### Finding a wanted volume per atom within crystals of space group P3m1

The aim was to find which of 12 crystals of space group P3m1 had a volume per atom of 18.49 Å³, within 0.50 Å³. The volume per atom was calculated for one candidate at a time with GFN1-xTB in tblite.

Each candidate's mean atomic mass was available in advance and is tabulated here.

| candidate | mean atomic mass (u) |
|---|---|
| HfSi7C8 | 29 |
| NbW2MoS8 | 68 |
| AlIn3As3N | 76 |
| Al2Ga4As5N | 60 |
| ZrW2S6 | 72 |
| AlB3As3N | 37 |
| ZrSi3Ge3C | 51 |
| Al2Ga4SbAs5 | 69 |
| W2Mo2SeS7 | 72 |
| Si7PbC8 | 31 |
| Ga3InSbN3 | 61 |
| In6As5P | 91 |

Among crystals of space group P3m1, a higher mean atomic mass had mostly gone with a larger volume per atom in earlier results. The search used this as a guide, within crystals of space group P3m1 only.

The first calculation, for NbW2MoS8, returned 17.00 Å³. The result lay below the target. The next candidate, ZrW2S6, had a higher mean atomic mass (72 u) and gave 18.26 Å³. After two runs, ZrW2S6 gave 18.26 Å³, meeting the target of 18.49 Å³.